Using r2SCAN in the unnamed plane-wave code, we calculate the longitudinal speed of sound of 14 crystals of space group I4/mmm one after the other until one of them comes within 0.200 km/s of 7.374 km/s.

We start from the known mean atomic mass of each candidate, listed here.

| candidate | mean atomic mass (u) |
|---|---|
| LiHf2 | 121.3 |
| HfTi2CN2 | 52.4 |
| K4IBr2Cl | 59.8 |
| NbAl3 | 43.5 |
| Zr3RuN4 | 53.8 |
| Sc2Ga4FeGe2 | 63.3 |
| C | 12.0 |
| TiIr3 | 156.1 |
| CoSi2 | 38.4 |
| Cr2Pd5Pt | 103.9 |
| Zr3CN2 | 52.3 |
| CuAgSn | 96.7 |
| MnCo5Pt2 | 92.5 |
| Al4Co2CuRu | 48.8 |

In crystals of space group I4/mmm, as earlier results show, the longitudinal speed of sound mostly decreases as the mean atomic mass becomes higher. This served as our guide in the search. We start with CuAgSn, which gives 3.390 km/s. The result is below the target. We therefore pick Zr3RuN4, whose mean atomic mass is lower at 53.8 u, and obtain 7.357 km/s. This crystal is the one the search was after. Finding it took two runs in total.